# Matching a required net spin moment per atom within crystals that contain nickel

Goal: pick, from 10 crystals that contain nickel, a crystal with a net spin moment per atom of 0.944 μB within 0.060 μB. The net spin moment per atom comes from WC runs in Quantum ESPRESSO, one candidate at a time. Earlier calculations give the mean nearest-neighbour distance of each candidate, as listed below.

\begin{tabular}{lr}
\hline
candidate & mean nearest-neighbour distance (Å) \\
\hline
CoNiPdRu (Pmmm) & 2.554 \\
AlNi3 (Cu3Au type) & 2.490 \\
CoNi2 (CdI2 type) & 2.445 \\
NiAu (P4/mmm) & 2.635 \\
NiPt (P4/mmm) & 2.611 \\
MnNi2Sn (Heusler) & 2.590 \\
FeNi (P4/mmm) & 2.475 \\
CoNiPtRu (Pmmm) & 2.566 \\
MnNiSb (half-Heusler) & 2.524 \\
MnNi (CsCl type) & 2.488 \\
\hline
\end{tabular}

Among crystals that contain nickel, those with a larger mean nearest-neighbour distance mostly have a smaller net spin moment per atom, according to earlier results. We use this to choose the next candidate. The search begins with CoNiPtRu. Its net spin moment per atom comes out at 0.731 μB. The value undershoots, so we select MnNiSb, whose mean nearest-neighbour distance of 2.524 Å is smaller. This gives 1.333 μB. The linear estimate from the last two results points to a mean nearest-neighbour distance near 2.551 Å. We take CoNiPdRu (2.554 Å), the nearest of those left, and get 0.919 μB. That result matches the target within the tolerance, and this crystal is the one the search looks for.